Runs with r2SCAN in the unnamed code are used to determine the thickness of a film with (001) faces at which Ir (fcc) has a mean nearest-neighbour distance of 2.646 Å, within 0.005 Å. The settings open to calculation are limited to 3.8, 7.7, 11.5 and 15.3 Å.

The initial calculation, at 11.5 Å, returns 2.669 Å. Too high, but with only one point the direction is unclear. A second run at 3.8 Å gives 2.581 Å. Between 3.8 Å and 11.5 Å the value must pass the target. At 7.7 Å, in between, the result is 2.645 Å. This meets the target within the tolerance, so the search is complete after three runs.